The question is which strain along [001] under uniaxial stress brings the volume per atom of Ge2N2O (Cmc2_1) to 13.41 Å³, within 0.01 Å³. Calculations with vdW-DF-C09 in SIESTA 5.4.2 answer it. The available settings are -1.5, -1, -0.5 and 0 %. No others can be run.

Run one is at 0 %. It gives 13.59 Å³. So far the result is too high. Since stretching a crystal usually gives it more volume, the next setting is -0.5 %. It gave 13.53 Å³. Fitting a straight line to the last two points puts the target at about -1.50 %. The run at -1.5 %, the nearest option, gives 13.41 Å³. This meets the target of 13.41 Å³ within the tolerance. The search stops after three runs.